At which biaxial strain in the (110) plane does the strain normal to the plane of BaSrTi2O6 (P4mm) reach 0.55 %, within 0.10 %? Answered by PET-OMAD-S calculations in UPET 0.3.1. Runs are possible only at -2, -1, +1 and +2 %.

The first setting, +1 %, gives -0.51 %.

Because a crystal that is stretched in a plane usually gets thinner across it and the current value is too low, -2 % is tried next. It gives 1.16 %.

A straight line through the last two results points to about -0.9 %. -1 % is the nearest setting and gives 0.58 %.

This lies within tolerance. No further runs are needed.